For AlGa2InO6 (P-3m1), we seek the biaxial strain in the (10-10) plane that yields a minimum direct gap of 2.05 eV to within 0.01 eV, by means of PBEsol calculations in GPAW 26.7.0. The geometries used here were obtained from earlier relaxations with PBE. The settings considered here are limited to -1.5, -0.75, 0, +0.75 and +1.5 %.

Starting at +1.5 %, we obtain 1.83 eV. With the extreme setting yielding an insufficient value in the first run, the remaining candidates all lie on a single side. The subsequent calculation at +0.75 % returns 1.89 eV. A straight line through the last two runs reaches the target at approximately -1.25 %. The nearest available setting, -1.5 %, gives 2.06 eV. Agreement with 2.05 eV is thus achieved within the tolerance, concluding the search after three runs.

The runs described above are listed below in the order in which they were carried out.

| strain (%) | minimum direct gap (eV) |
|---|---|
| 1.5 | 1.83 |
| 0.75 | 1.89 |
| -1.5 | 2.06 |